This section asks one question. What pressure gives NaCNO (R3m) a density of 2.300 g/cm³, within 0.030 g/cm³? Runs with CHGNet 0.3.0 in the chgnet package settle it. Only the settings 0, 4, 8 and 12 GPa are available for runs.

The search begins at 12 GPa, with a result of 2.449 g/cm³. The current result is too high. Because pressure raises the density, the search turned to 4 GPa, which gave 2.147 g/cm³.

The last two runs define a straight line. It meets the target near 8.1 GPa. The nearest setting we can use is 8 GPa, which gives 2.321 g/cm³. This is close enough to the target of 2.300 g/cm³. The search stops here.